Problem: which of 9 crystals that contain niobium has a formation energy of -0.4377 eV/atom, within 0.1000 eV/atom? The formation energy is calculated for one candidate at a time with PBE in VASP.

Here are the candidates together with their volume per atom, taken from earlier calculations.

| candidate | volume per atom (Å³) |
|---|---|
| Nb2GeC (R-3m) | 14.718 |
| YTaNbAlO8 (P2) | 11.761 |
| Nb3AlPtMo3 (R3) | 16.444 |
| Ta2Nb3CN4 (P3m1) | 11.052 |
| Sr2MgNb2PbO9 (P-3m1) | 13.240 |
| Ca2NbRuO6 (P4/mmm) | 12.547 |
| LiZrNbAg (Pmm2) | 18.282 |
| TaNbMo2 (Cmmm) | 16.903 |
| TaNbSiC (R3m) | 14.225 |

To guide the choice, we use a trend from earlier results for crystals that contain niobium: those with a larger volume per atom mostly have a higher formation energy.

Starting with Ta2Nb3CN4, the calculation gives a formation energy of -0.9990 eV/atom.

As the value falls short of the target, the next candidate should have a larger volume per atom. This is Ca2NbRuO6, at 12.547 Å³, which gives -2.3340 eV/atom.

For Ca2NbRuO6, the outcome runs against the tendency, so volume per atom does not account for everything. The search goes on. To bring the value up, the next candidate has a larger volume per atom: Nb3AlPtMo3 (16.444 Å³). It returns -0.2592 eV/atom.

Too high, then. Next is TaNbSiC, whose volume per atom of 14.225 Å³ is smaller, and it yields -0.4260 eV/atom.

With this crystal the search ends after four runs.